# Setting biaxial strain in the (001) plane to obtain a target volume per atom for Ni4Pd3SiGe4 (I4mm)

For Ni4Pd3SiGe4 (I4mm), the biaxial strain in the (001) plane was sought at which the volume per atom equalled 13.585 Å³ to within 0.020 Å³. The runs used WC in SIESTA 5.4.2. Calculations could be carried out only at -1, 0, +1 and +2 %.

A first calculation was made at +1 %. The result was 13.896 Å³. The run left the value too high. As stretching a crystal usually gives it more volume, the setting was moved to −1 %, and the result was 13.583 Å³. The result lay close enough to the target of 13.585 Å³, so the search stopped here.